## Looking for the right band gap among crystals that contain tellurium

Calculations with PBEsol+D3(BJ) in SIESTA are made one candidate at a time, to find which of 14 crystals that contain tellurium has a band gap of 0.87 eV, within 0.05 eV. The atoms sit where a prior relaxation with r2SCAN placed them.

Known values of mean atomic mass for all candidates are collected below.

| candidate | structure | mean atomic mass (u) |
|---|---|---|
| AlAgTeS | P1 | 73.6 |
| NaInTe2 | I4/mcm | 98.3 |
| MgZn3Te2Se2 | C2 | 79.2 |
| AlAgTeS | Cc | 73.6 |
| AlAgTeS | I2_12_12_1 | 73.6 |
| KNaIn2Te4 | I422 | 100.3 |
| KInTe2 | I4/mcm | 102.3 |
| Mg3ZnTe2Se2 | C2 | 68.9 |
| AlAgTeS | C2 | 73.6 |
| K3NaIn4Te8 | P422 | 101.3 |
| Zn2TeSe | I-42d | 84.3 |
| Mg2TeSe | I-42d | 63.8 |
| KNa3In4Te8 | P422 | 99.3 |
| MgZnTeSe | Cc | 74.1 |

Guided by earlier results for crystals that contain tellurium, the search relies on the finding that those with a higher mean atomic mass mostly show a smaller band gap.

First up is Mg3ZnTe2Se2, with a result of 2.06 eV.

Since the value is above the target, K3NaIn4Te8 follows, its mean atomic mass of 101.3 u being higher. It returns 0.89 eV.

That matches the target of 0.87 eV, so this crystal is the one sought.